The task is to find, among 12 point defects in crystals that contain sodium, a crystal whose defect formation energy is 1.14 eV to within 0.10 eV. Candidates are computed one by one with MACE-MPA-0 in MACE. The following table collects the outward shift of the neighbours of the candidates, as found in earlier calculations.

```
candidate  crystal structure                                                                         defect  mean outward shift of neighbours (Å)
NaLiPt4                F-43m                                            Pt-on-Li antisite, cell of 24 atoms                                 −0.01
KNaTe                   Pnma                                                   Te vacancy, cell of 23 atoms                                  0.09
Na3AlGeSe               Ima2                                                   Al vacancy, cell of 23 atoms                                 −0.11
NaSrAs                 P-62m                                                   Sr vacancy, cell of 26 atoms                                 −0.02
NaS                    P-62m                                      S vacancy (site 2 of 2), cell of 35 atoms                                 −0.09
NaBeSb              P6_3/mmc  Sb-on-Be antisite, −1.6% biaxial strain in the (0001) plane, cell of 24 atoms                                  0.13
Na6BiSb                P-6m2                     Na vacancy (next to 1 Bi, 7 Na and 3 Sb), cell of 23 atoms                                 −0.10
Na2SeO3                 P321                                     Na vacancy (site 1 of 3), cell of 35 atoms                                  0.40
NaLiNb2O6                 R3                                            Li-on-Na antisite, cell of 40 atoms                                 −0.09
NaSnP                 P6_3mc                                            Sn-on-Na antisite, cell of 24 atoms                                 −0.07
Na4BrCl3                Immm         Br vacancy, −0.75% biaxial strain in the (100) plane, cell of 31 atoms                                  0.04
NaLaZr2O6               Imm2                                            La-on-Na antisite, cell of 40 atoms                                 −0.09
```

The choice is guided by what earlier results show for point defects in crystals that contain sodium, namely that a larger outward shift of the neighbours mostly comes with a higher defect formation energy.

We start with the Na vacancy in Na2SeO3, whose defect formation energy comes out as 2.31 eV.

The result lies above the target. We therefore move to the Te vacancy in KNaTe, with a smaller outward shift of the neighbours of 0.09 Å, and obtain 3.51 eV.

Contrary to the rule of thumb, the Te vacancy in KNaTe takes us further from the target. The outward shift of the neighbours is clearly not the only factor, and the search goes on. To bring the value down, we pick the Al vacancy in Na3AlGeSe, whose outward shift of the neighbours of −0.11 Å is smaller. This yields 0.55 eV.

The linear estimate from the last two results places the target near an outward shift of the neighbours of −0.07 Å. The closest remaining candidate is the Sn-on-Na antisite in NaSnP, at −0.07 Å, which yields 1.18 eV.

The search is therefore over: this crystal meets the requirement.